For PbTiO3 (P4mm), we seek the pressure giving a band gap of 1.08 eV, with a tolerance of 0.06 eV, from r2SCAN calculations carried out in the unnamed plane-wave code. Calculations are available only at -2, -1, 0, 3, 7, 15, 30, 50, 75 and 100 GPa.

Starting at 0 GPa, we obtain 2.15 eV. Since the result exceeds the target and the direction of change is not yet known, a second run follows at 30 GPa, yielding 1.70 eV. Drawing a straight line through the last two results gives about 71.3 GPa for the target. At 75 GPa, the nearest setting available, the result is 1.32 eV. From the last two runs, a linear estimate puts the target at about 103.4 GPa. The closest available setting is 100 GPa, which gives 1.11 eV. The result meets the target of 1.08 eV within the tolerance, ending the search after four runs.